Setting the mean nearest-neighbour distance of Al3InSb3As (R3m) by means of thickness of a film with (11-20) faces

At which thickness of a film with (11-20) faces does the mean nearest-neighbour distance of Al3InSb3As (R3m) come to 2.6441 Å, within 0.0030 Å? The search answers this with MACE-MPA-0+D3(BJ) calculations in MACE. Calculations are available only at 4.3, 8.7, 13 and 17.3 Å.

The starting point is 8.7 Å. There the value is 2.5833 Å.
This is below the target. A second point is needed to see the trend. At 17.3 Å the value is 2.5761 Å.
The last step went the wrong way. The next run is at 4.3 Å, on the other side. It gives 2.6457 Å.
The result matches the target of 2.6441 Å within the tolerance. No further run is needed.

All runs are collected in the following table. They appear in the order in which they were carried out.

```
thickness (Å)  mean nearest-neighbour distance (Å)
8.7                                         2.5833
17.3                                        2.5761
4.3                                         2.6457
```